For ScN (rock salt), the volume per atom should come to 11.10 Å³, within 0.01 Å³. Calculations with r2SCAN+rVV10 in VASP determine the pressure needed. Calculations are available only at the following settings: 0, 2, 4 and 6 GPa.

A first calculation at 0 GPa yields 11.39 Å³. The value so far is too high. Since pressure lowers the volume per atom, the next run moves to 4 GPa, which gives 11.19 Å³. The linear estimate from the last two runs is about 5.8 GPa. We take 6 GPa, the nearest setting available, and obtain 11.10 Å³. The result is close enough to the target of 11.10 Å³, and the search stops here.